At what biaxial strain in the (001) plane is the mean nearest-neighbour distance of HfW3S4O4 (Cmmm) equal to 2.186 Å, within 0.002 Å? We answer with PBE runs in VASP. The available settings are limited to -1.5, -0.75, 0, +0.75 and +1.5 %.

A first run at 0 % yields 2.169 Å.

The value is too low. We know that stretching a crystal usually moves its atoms apart, so +1.5 % is the setting to try, and it yields 2.185 Å. This lies within the tolerance, so the search ends after two runs.